Determination of the biaxial strain in the (0001) plane at which Li2TaNbO6 (R-3) attains a prescribed mean nearest-neighbour distance

The aim is to find the biaxial strain in the (0001) plane that brings the mean nearest-neighbour distance of Li2TaNbO6 (R-3) to 1.93 Å, within 0.01 Å. This is done by a sequence of calculations with PBEsol in VASP. The settings open to calculation are restricted to -4.5, -3, -1.5 and 0 %.

A value of 1.98 Å results from the first run, at 0 %. Because the current result is too high and stretching a crystal usually moves its atoms apart, the search proceeds to -3 %. The value found there is 1.93 Å. This value lies within the tolerance of the target, so the search is concluded after two runs.